We seek, among 10 crystals that contain silver, a crystal whose band gap equals 1.07 eV to within 0.10 eV. Each candidate is computed in turn with r2SCAN in GPAW. Crystal structures were relaxed beforehand with PBE. Each candidate's mean atomic mass, available beforehand, is tabulated below.

```
candidate           mean atomic mass (u)
ZrAg (P4/nmm)                       99.5
Al2CuAgS4 (I-4)                     44.2
LiTa2AgO6 (R3)                      57.3
Na3Li4AgS4 (P-43m)                  27.7
Al3Ag (C2/m)                        47.2
AgAu (P4/mmm)                      152.4
SrAgSeBr (P4/nmm)                   88.6
CsKAgSbCl6 (F-43m)                  61.4
AgInTe2 (I-42d)                    119.5
Li7AgAuN3 (R3m)                     33.0
```

For crystals that contain silver, earlier results show that a higher mean atomic mass mostly goes with a smaller band gap. This trend guides the choice of the next candidate.

For CsKAgSbCl6, the first candidate, the calculated band gap is 1.65 eV.

Next is SrAgSeBr, whose mean atomic mass of 88.6 u is higher. Its result is 1.13 eV.

This identifies the crystal sought, which concludes the search.